The minimum direct gap of Zn2SeS (P3m1) is to be brought to 2.674 eV, within 0.006 eV, by choosing the strain along [0001] under uniaxial stress. The calculations use GPAW with HSE06@PBE. Before these calculations, the structures were relaxed with PBEsol. Calculations can be done at -2.25, -1.5, -0.75 and 0 % and at no other setting.

A first calculation at 0 % yields 2.626 eV.
A value that is too low at the outermost setting leaves a single direction open. The search therefore continues with -0.75 % and obtains 2.671 eV.
The run at -0.75 % gives 2.671 eV, which meets the target. The search took two runs.